The question here is at which share of Ga replaced by Sn the distance to the site's neighbours of YGa2 (P6/mmm) reaches 2.5271 Å, within 0.0300 Å. We'll answer it with PET-OMat-S calculations in UPET. The runs are limited to 0, 6.25, 12.5 and 25 %, with nothing in between.

Our first run is at 6.25 %, and it comes out at 2.5807 Å. The value is above the target, but one run doesn't tell us which way to move. At 25 % we get 2.6737 Å.

Wrong direction, so we go the other way, to 0 %, and get 2.4337 Å. So the search ends without a match. The settings 0 % and 6.25 % sit next to each other and bracket 2.5271 Å, yet both miss the tolerance. The best we have is 6.25 % with 2.5807 Å, and interpolating linearly puts the target at roughly 4.0 %.